At which biaxial strain in the (0001) plane does NiBiO3 (R3c) have a strain normal to the plane of -0.540 %, within 0.100 %? To be answered by PBEsol calculations in VASP. Runs are available only at -1, -0.5, +0.5 and +1 %.

The first calculation, at +1 %, gives -1.122 %. +0.5 % was chosen next because a crystal that is stretched in a plane usually gets thinner across it and the value so far is too low. It gives -0.576 %. The result is close enough to -0.540 %. Search ends.